The task is to find, among 15 crystals that contain indium, a crystal with an elastic constant C13 of 22.1 GPa within 4.0 GPa. We calculate one candidate after another with MACE-MPA-0, using MACE.

Earlier calculations give the volume per atom of each candidate, as listed below.

```
candidate   structure  volume per atom (Å³)
LiInTl2Cl6      P-3m1                  28.7
In2Cd2O5     P6_3/mmc                  15.3
InAg6Sn         P-6m2                  19.3
In5SbAs4        I-4m2                  31.0
GaInBi2O6       P-6m2                  14.7
YScIn2N4        I-4m2                  13.1
Sc2InCuO4       P-6m2                  13.8
Ga2InBSb4        P3m1                  28.3
GaIn3Pt2        P-4m2                  21.7
Ga2InAsN2        P3m1                  16.7
ScIn2Cu3O6      P-3m1                  13.9
InAu2Sn2Pb        R3m                  26.6
InCuAg           P3m1                  17.6
ScIn6BN8        P-42m                  14.2
Al2InN3          P3m1                  12.2
```

Among crystals that contain indium, a larger volume per atom mostly goes with a lower elastic constant C13, according to earlier results. This guides which candidate I pick next.

1. For the first candidate, LiInTl2Cl6, we obtain 1.1 GPa.
2. Since the last value is too low, the next candidate is InAu2Sn2Pb, with a smaller volume per atom of 26.6 Å³. We obtain 50.3 GPa.
3. We fit a straight line to the last two results and obtain a volume per atom of about 27.8 Å³ for the target. The closest remaining candidate, Ga2InBSb4 with 28.3 Å³, gives 32.6 GPa.

The search toward the target of 22.1 GPa ends without a match. Based on the results and the rule I follow, the volume per atom should lie between 28.3 Å³ and 28.7 Å³, but none of the candidates I have not yet tried falls there. The closest value belongs to Ga2InBSb4: 32.6 GPa.